### Determination of the share of Zn replaced by Cd that sets the density of Mg2Zn4Se5S (P3m1)

The aim is to find the share of Zn replaced by Cd at which Mg2Zn4Se5S (P3m1) has a density of 4.317 g/cm³, within 0.020 g/cm³. The density is calculated with PBE in the unnamed plane-wave code. For this search, runs are limited to 0, 25, 50, 75 and 100 %.

Run 1 is made at 50 %. Result: 4.407 g/cm³. The value is too high. With a single run the direction is unknown, so a second run follows at 25 %, giving 4.329 g/cm³. That lies within the tolerance, so no further run is needed. Total: two runs.